**Screening crystals that contain lanthanum by formation energy**

Target: a formation energy of -3.32 eV/atom, within 0.10 eV/atom. The candidates are 14 crystals that contain lanthanum. Their formation energy is calculated one by one with PBE in CP2K.

Earlier calculations supply the volume per atom. The table gives it for every candidate.

| candidate | volume per atom (Å³) |
|---|---|
| LaCu2Si (R-3m) | 19.016 |
| La2FeBiO6 (R-3) | 15.107 |
| LaNbO4 (I4_1/a) | 14.546 |
| CaLa2ZrO6 (P2_1/c) | 14.949 |
| LaIrSi3 (I4mm) | 18.372 |
| LaAl4Co (Pmma) | 18.287 |
| CsLaZnTe3 (Cmcm) | 40.827 |
| LaTiSO2 (P4/mmm) | 15.386 |
| LaTiAlSnO6 (F-43m) | 11.709 |
| LaAl2 (cubic Laves) | 22.758 |
| NaLaZrTiO6 (P2/m) | 12.894 |
| LaNi2Si2 (I4/mmm) | 16.549 |
| La2BiO2 (I4/mmm) | 24.226 |
| LaAlO3 (I4/mcm) | 11.192 |

Among crystals that contain lanthanum, a larger volume per atom mostly goes with a higher formation energy. Earlier results show this. The choice of candidate follows from it.

LaNi2Si2 is calculated first. Its formation energy is -0.75 eV/atom.

That is too high. The next candidate has a smaller volume per atom. It is LaAlO3, with a volume per atom of 11.192 Å³. It gives -3.24 eV/atom.

This is the crystal sought. The search is complete.